Calculations with HSE06@PBE in GPAW are used to find the thickness of a film with (10-10) faces that brings the band gap of CdSe (wurtzite) to 2.546 eV within 0.040 eV. All crystal structures had been relaxed with r2SCAN before the present calculations were made. Only the following settings can be evaluated: 3.7, 7.5, 11.2 and 14.9 Å.

At 11.2 Å, the initial run gives 1.900 eV. Since the result falls short of the target and the direction is not yet known, a further run is made at 14.9 Å, giving 1.772 eV. Since the last step was in the wrong direction, the search turns to 7.5 Å, on the opposite side, which yields 2.099 eV. Moving in the same direction, a run is made at 3.7 Å, since the previous step fell short. It gives 2.525 eV. The result agrees with the target of 2.546 eV within the tolerance, so no further runs are needed.

The runs described above are listed below in the order in which they were made.

```
thickness (Å),band gap (eV)
11.2,1.900
14.9,1.772
7.5,2.099
3.7,2.525
```